This section determines the strain along [100] under uniaxial stress at which the uniaxial stress of Cu2HgGeS4 (I-42m) reaches -1.00 GPa, within 0.10 GPa. The question is answered by calculations with r2SCAN+D3(BJ)+SOC in the unnamed plane-wave code. Only the settings -2, -1, +1 and +2 % are accessible to calculation.

A first calculation is carried out at -1 % and returns -0.49 GPa. It is known that more stretching needs more tensile stress. As the value at this stage is too high, the search proceeds to -2 %, which gives -0.97 GPa. This value lies within the tolerance, and the search concludes.